This search covers 14 crystals of space group I4/mmm. It looks for a density of 8.7 g/cm³, within 0.3 g/cm³. Each run is a PBEsol calculation in VASP for a single candidate.

The following table gives each candidate with its mean atomic mass, known beforehand.

```
candidate,mean atomic mass (u)
CaGe2,62
ZnPb2TeSe2,128
Al4Cu,34
Ca2Sb,67
YSc2N3,37
RuGe2,82
MgGe2SeS2,52
Pr2ZnO4,59
Fe2NiPt5,143
Si3Sn,51
Rb4HCl3,56
Ti2Cu,53
Au2Pd10SeS,112
Co2NiRuSi8,42
```

Earlier results cover crystals of space group I4/mmm. Within this group, the density is mostly higher when the mean atomic mass is higher. This trend guides the next choice.

1. The first calculation is for Rb4HCl3. The result is 2.8 g/cm³.
2. Since the value is too low, Au2Pd10SeS follows. Its mean atomic mass of 112 u is higher. The calculation gives 12.0 g/cm³.
3. Linear estimate: mean atomic mass of about 92 u. Nearest remaining candidate: RuGe2, at 82 u. Result: 9.2 g/cm³.
4. The last two results define a straight line. It reaches the target near a mean atomic mass of 77 u. Ca2Sb is the nearest candidate left, at 67 u. It gives 3.7 g/cm³.

After four runs, the search is closed without a result. By the guiding rule and the values obtained, the wanted crystal should have a mean atomic mass between 67 u and 82 u. No remaining candidate has a mean atomic mass in that range. The nearest value came from RuGe2, at 9.2 g/cm³.